We're looking through 12 crystals that contain gallium for an elastic constant C44 of 80.93 GPa, with a tolerance of 3.00 GPa. The elastic constant C44 of each candidate is calculated with PET-MAD-S 1.6 in UPET 0.3.1 as we go. The table below lists the volume per atom of each candidate, known from earlier calculations.

| candidate | structure | volume per atom (Å³) |
|---|---|---|
| Ga3In2AuSb6 | P3m1 | 30.9 |
| Ga2Mo | P6_3/mmc | 16.5 |
| AlGa4Bi5 | I-4 | 32.2 |
| Ga4Sb2AsP | P3m1 | 25.1 |
| Ga2InN3 | I-4m2 | 12.7 |
| Ga3InSb4 | P-4m2 | 30.4 |
| AlGa3In2N6 | P3m1 | 12.6 |
| YSc2GaN4 | R3m | 11.6 |
| GaIn4As2N3 | R3m | 19.1 |
| Ga4SbAs3 | P-43m | 24.3 |
| YGa6InN8 | P-42m | 12.6 |
| Ga2InBi2As | I-4m2 | 30.8 |

Going by earlier results for crystals that contain gallium, those whose volume per atom is larger mostly have an elastic constant C44 that is lower. That steers the next pick.

We start with GaIn4As2N3, whose elastic constant C44 comes out as 26.39 GPa. Below the target. Next is YSc2GaN4, whose volume per atom is smaller at 11.6 Å³, giving 98.47 GPa. Drawing a straight line through these two points, the target falls near a volume per atom of 13.4 Å³. Closest among the remaining crystals is Ga2InN3 (12.7 Å³), which gives 120.11 GPa. That didn't go as expected. With Ga2InN3 we landed further from the target, so clearly the volume per atom isn't all that matters. Since the result is too high, the next candidate should have a larger volume per atom. Ga2Mo, at 16.5 Å³, gives 81.90 GPa. This is the crystal that meets 80.93 GPa, and we stop.